Which of 12 crystals that contain nitrogen has a formation energy of −0.72 eV/atom, within 0.05 eV/atom? The formation energy is calculated with PBE+D3(BJ) in CP2K for one candidate at a time.

The candidates and their known mean atomic masses are as follows.

```
candidate	mean atomic mass (u)
Ga2SbAsN2 (I-4m2)	60.69
AlB7P2N6 (Pm)	15.54
Al4B4P7N (Cm)	23.87
AlIn3N4 (P-6m2)	53.43
B8AsPN6 (Pmm2)	17.28
AlB2N3 (Amm2)	15.10
NaH4C3N3O4 (P-1)	11.27
GaB3P2N2 (P2_1/m)	24.01
ZnCdNCl (P3m1)	56.81
Ag2HN (R3m)	57.69
AgSe2N (Imm2)	69.95
Ga2InB2N5 (I-4m2)	34.59
```

The choice of candidates rests on earlier results for crystals that contain nitrogen: in these, a higher mean atomic mass usually comes with a higher formation energy. For AlB7P2N6, the first candidate, the calculated formation energy is −0.64 eV/atom. The value exceeds the target, so the search moves to a lower mean atomic mass, taking NaH4C3N3O4 (11.27 u). Its result is −0.88 eV/atom. A straight line through the last two results suggests a mean atomic mass near 14.12 u. AlB2N3, at 15.10 u, is the nearest remaining candidate and yields −0.70 eV/atom. The value matches −0.72 eV/atom within the tolerance, so this is the crystal sought.